Which of 13 crystals that contain tellurium has a band gap of 0.88 eV, within a tolerance of 0.10 eV? To answer this, the band gap of individual candidates is calculated in turn with HSE06 in VASP 6.6.1.

Previous calculations have established the mean nearest-neighbour distance of each candidate. The table below presents these values.

| candidate | mean nearest-neighbour distance (Å) |
|---|---|
| PdTe (zinc blende) | 2.583 |
| CdCuAgSiTe4 (I-4) | 2.616 |
| MgHg2PbTe4 (R3m) | 2.864 |
| Ga2TeS2 (I4_1md) | 2.350 |
| Ag2Te (Cmcm) | 2.707 |
| Ga2TeSe2 (I4_1md) | 2.456 |
| AlGa3Te2Se2S2 (P1) | 2.384 |
| In4GeP2Te (I-42m) | 2.628 |
| BeCu2GeTeSe3 (P1) | 2.331 |
| Mg2TeS (Cm) | 2.546 |
| ZnPb4Te5 (C2/m) | 3.000 |
| Li2Ga2TeO3 (C2) | 1.950 |
| Al3GaTe2Se2S2 (P1) | 2.373 |

Earlier results for crystals that contain tellurium show that those with a larger mean nearest-neighbour distance mostly have a smaller band gap. This tendency guides the choice of candidates here.

1. Starting with CdCuAgSiTe4, the calculated band gap is 1.16 eV.
2. This value is too high, so a crystal with a larger mean nearest-neighbour distance is considered next: Ag2Te, whose mean nearest-neighbour distance is 2.707 Å. It gives 1.20 eV.
3. The result for Ag2Te moved away from the target, contrary to the rule of thumb, which shows that the mean nearest-neighbour distance is not the only factor. Since the result exceeds the target, the next candidate is chosen with a larger mean nearest-neighbour distance. This is MgHg2PbTe4, with a mean nearest-neighbour distance of 2.864 Å, and its calculation yields 0.83 eV.

The deviation from the target lies within the tolerance. This crystal is accordingly the one sought, found after three runs.